**Finding the pressure that gives Se2C (rutile) a target volume per atom**

Runs with SCAN+rVV10 in VASP 6.6.1 are used to find the pressure at which the volume per atom of Se2C (rutile) equals 22.017 Å³ within 0.200 Å³. Calculations are available only at the following settings: 0, 1.5, 3, 4.5 and 6 GPa.

The search begins at 0 GPa, with a result of 30.080 Å³. The value so far is too high. Since pressure lowers the volume per atom, the next run moves to 1.5 GPa, which gives 25.798 Å³. Drawing a straight line through the last two results puts the target near 2.8 GPa. At the nearest setting, 3 GPa, the result is 23.832 Å³. From the last two runs, a linear estimate gives about 4.4 GPa. The closest available setting, 4.5 GPa, yields 22.566 Å³. The last step went the right way but not far enough, so 6 GPa comes next. It gives 21.548 Å³. No available setting reaches the tolerance. The results for 4.5 GPa and 6 GPa, which are neighbours, lie on either side of the target of 22.017 Å³. Choosing the closer one gives 6 GPa with 21.548 Å³. On a straight line between them the target lies at about 5.3 GPa.